Which biaxial strain in the (010) plane gives MgHfSi2O7 (C2) the wanted volume per atom

We searched for the biaxial strain in the (010) plane that gave MgHfSi2O7 (C2) a volume per atom of 11.56 Å³, within 0.03 Å³. The calculations used PET-MAD-S 1.6 in UPET 0.3.1. We could run the calculations at -2.4, -1.2, 0, +1.2 and +2.4 % and at no other settings.

The first run was at 0 %. It gave 11.41 Å³.

Stretching a crystal usually gives it more volume. The value so far was too low, so this fixed the side to search. We ran +2.4 % and obtained 11.72 Å³.

Fitting a straight line to the last two points gave about +1.2 %. At +1.2 %, the nearest available setting, the value was 11.56 Å³.

That met the tolerance. The search was over after three runs.